**Setting the volume per atom of CuAgHgGeS4 (I-4) by strain along [100] under uniaxial stress**

This memo tracks a search on CuAgHgGeS4 (I-4). The strain along [100] under uniaxial stress is varied until the volume per atom is 21.42 Å³ within 0.01 Å³. All runs use r2SCAN in VASP. We can run at -3, -2, -1 and 0 % and at no other setting.

We begin at -3 % and get 21.31 Å³. The value so far is too low. Since stretching a crystal usually gives it more volume, the next setting is -1 %. It gives 21.38 Å³. A linear estimate puts the target near +0.1 %. The run at 0 %, the nearest available, gives 21.42 Å³. That meets the target of 21.42 Å³ within the tolerance. No further runs are needed.